Which of the crystals of four elements has the wanted formation energy

There are 14 crystals of four elements to choose from. We want one whose formation energy is -0.4657 eV/atom, within 0.0900 eV/atom, and we calculate one candidate at a time with PBE in CP2K 2026.2.

Before we begin, it helps to see what is known. Earlier calculations give the following mean nearest-neighbour distances for the candidates.

| candidate | mean nearest-neighbour distance (Å) |
|---|---|
| WSi2GeO8 (C2/m) | 1.849 |
| YTaSiGe (Pmc2_1) | 2.640 |
| SiGe2PbSe5 (Cm) | 2.529 |
| BaCaSn2O6 (P4/mmm) | 2.234 |
| Ca2NbBiO6 (I4/m) | 2.129 |
| HfTi2RuO8 (P422) | 1.971 |
| Si2GePbO8 (P3) | 1.677 |
| NaSbSeS (R3m) | 2.862 |
| AlGa7Sb2As6 (R3) | 2.502 |
| TiTaSi2Ge2 (F222) | 2.597 |
| CdPbSeS (R3m) | 2.872 |
| Zr2TiPb3O9 (Cm) | 2.093 |
| SrLi3AlTe4 (P-43m) | 2.783 |
| Na2Bi2SeS3 (Imm2) | 2.851 |

In earlier results for crystals of four elements, crystals with a larger mean nearest-neighbour distance mostly show a higher formation energy. The choice of candidate follows this trend.

We begin with Zr2TiPb3O9. Its formation energy comes out as -2.4213 eV/atom.

The value is below the target. We therefore choose CdPbSeS, which has a larger mean nearest-neighbour distance of 2.872 Å, and obtain -0.5111 eV/atom.

That is close enough to -0.4657 eV/atom, and the search ends with this crystal.